I looked among 10 crystals of space group C2/m for an effective hole mass of 0.438 mₑ, within 0.060 mₑ. The effective hole mass was calculated for one candidate after another, with r2SCAN+rVV10 in VASP 6.6.1. The structures used here were relaxed beforehand with r2SCAN.

The following table shows, for every candidate, the minimum direct gap known from earlier calculations.

| candidate | minimum direct gap (eV) |
|---|---|
| YSc6InN8 | 0.778 |
| La2ScAlO6 | 4.548 |
| La2YAlO6 | 4.688 |
| La2AlBiO6 | 3.337 |
| TiGe3O8 | 2.406 |
| LuYSi2O7 | 5.239 |
| Y2Si2Se7 | 1.388 |
| La2LuAlO6 | 4.373 |
| KHgS | 1.333 |
| Mg2TaN3 | 1.895 |

For crystals of space group C2/m, earlier results indicate that a larger minimum direct gap mostly goes with a larger effective hole mass, and I chose the candidates with this in mind. A first run for Mg2TaN3 gives 0.512 mₑ. That is too high, so I turned next to a crystal with a smaller minimum direct gap: Y2Si2Se7, whose minimum direct gap is 1.388 eV. It gives 0.582 mₑ. Here the result for Y2Si2Se7 went against the rule of thumb, away from the target. Since the minimum direct gap does not settle it, the search continues. Since the result is too high, the next candidate has a smaller minimum direct gap. I chose YSc6InN8 (0.778 eV), which gives 0.402 mₑ. This crystal is the one I was looking for.